The task: among 10 crystals of space group Pmmm that contain oxygen, find one with a minimum direct gap of 1.975 eV, within 0.070 eV. Each candidate is calculated in turn with SCAN in VASP. Before these calculations, the crystal structures had been relaxed with another method, PBE. For every candidate, the mean atomic mass is known in advance:

| candidate | mean atomic mass (u) |
|---|---|
| BaSrZrPbO6 | 61.94 |
| ZrSiO4 | 30.55 |
| TiGe3O8 | 32.81 |
| ZrSi2PbO8 | 40.22 |
| Ba2Hf2SO5 | 74.37 |
| HfSiGe2O8 | 39.99 |
| HfGe3O8 | 43.70 |
| BaSrZrTiO6 | 46.00 |
| SiGe2SnO8 | 35.00 |
| CaMgSO | 28.11 |

Earlier results for crystals of space group Pmmm that contain oxygen show a trend. Those with a higher mean atomic mass mostly have a larger minimum direct gap. This guides the choice.

First up: TiGe3O8, with a minimum direct gap of 1.611 eV.

Too low. We move to a higher mean atomic mass and pick HfSiGe2O8 (39.99 u). The result is 1.960 eV.

That is close enough to 1.975 eV. The search ends after two runs.